Objective: find the pressure at which the lattice parameter a of Sn6SeS5 (Amm2) reaches 12.1806 Å, within 0.0060 Å. Method: PBEsol calculations in GPAW. Only the settings 0, 0.5, 1 and 2 GPa can be run.

At 0.5 GPa, the first result is 12.1493 Å. Status: too low. Because pressure usually shortens the lattice parameters, the search moves to 0 GPa, which yields 12.1830 Å. The result meets the target of 12.1806 Å within tolerance. The search ends after two runs. For reference, interpolating between runs gives about 0.036 GPa for exactly 12.1806 Å.